Among 10 crystals that contain phosphorus, we look for one whose density comes to 4.0 g/cm³ within 0.1 g/cm³, calculating the density with PET-OMat-S+D3(BJ) in UPET 0.3.1 for one candidate after another.

What is known in advance is the mean atomic mass of each candidate, set out below.

```
candidate         mean atomic mass (u)
Zn2PBr (P3m1)                    60.41
GaIn2P3 (I-4m2)                  65.38
TaNbP2O10 (Pm)                   35.41
AuSi2P3 (Imm2)                   57.68
ZnGeP2 (I-42d)                   49.99
Al3AsP2 (Pmm2)                   36.30
AlIn3P2N2 (Amm2)                 57.68
Mg2SiPbP4 (I-4)                  50.97
InBSbP (R3m)                     69.59
Cs2BiPO4 (C2)                    71.22
```

Previous calculations on crystals that contain phosphorus indicate that the density is mostly higher where the mean atomic mass is higher. This relation, limited to crystals that contain phosphorus, is used to choose the next candidate.

The search starts with AuSi2P3, and the result is 5.1 g/cm³. This is too high, so a crystal with a lower mean atomic mass comes next: Al3AsP2, whose mean atomic mass is 36.30 u. It gives 2.9 g/cm³. A straight line through the last two results puts the target at a mean atomic mass of about 46.99 u. Of the candidates left, ZnGeP2 comes nearest, with 49.99 u, and it gives 4.2 g/cm³. With the value of 4.2 g/cm³ for ZnGeP2 as the nearest result, the search has reached its end. What has been computed so far, read together with the rule that shaped the search, requires a mean atomic mass between 36.30 u and 49.99 u. Among the candidates still untried, none has a mean atomic mass in that range.